The aim is to find, among 14 crystals of space group P-3m1, one with a minimum optical phonon frequency of 51.1 cm⁻¹, within 6.0 cm⁻¹. Candidates are calculated one by one with HSE06 in the unnamed code. Known mean atomic mass of the candidates:

```
candidate  mean atomic mass (u)
Al3Ni2Ru                  49.90
Al3Co2                    39.76
Al3Ru2                    56.62
Cu2Sn3                    96.64
Ba2MgS3                   65.86
Y2O3                      45.16
Ti2VC3                    30.45
ZrNbC2                    52.04
Ga3Cu2                    67.25
AlCo2Ge2                  58.02
Ti3SbO2                   49.56
Al3Ni2                    39.67
Y2S3                      54.80
Y3Mg2Sn                   72.34
```

Earlier results for crystals of space group P-3m1 show that those with a higher mean atomic mass mostly have a lower minimum optical phonon frequency. This guides the choice of candidate.

For Ti2VC3, the first candidate, the minimum optical phonon frequency comes out as 188.3 cm⁻¹.

Too high. Next comes Y3Mg2Sn, with a higher mean atomic mass of 72.34 u. Result: 79.5 cm⁻¹.

That is too high, so the next candidate has a higher mean atomic mass: Cu2Sn3, at 96.64 u. It gives 52.5 cm⁻¹.

A match. Search finished after three runs.